To determine the pressure at which Ti2SiPbO8 (P3m1) attains a change in volume per atom of −2.883 %, within 0.100 %, a series of r2SCAN calculations was carried out in the unnamed plane-wave code. Calculations are available only at 1, 2, 3 and 4 GPa, so the search is confined to these settings.

A first run at 2 GPa produces −1.963 %. The result lies above the target. To find out which way to go, a further run at 1 GPa was performed, which gives −1.011 %. According to a linear estimate from the last two runs, the target lies near 3.0 GPa. At 3 GPa, the nearest setting available, the calculation yields −2.869 %. This lies within the tolerance, and the search ended there.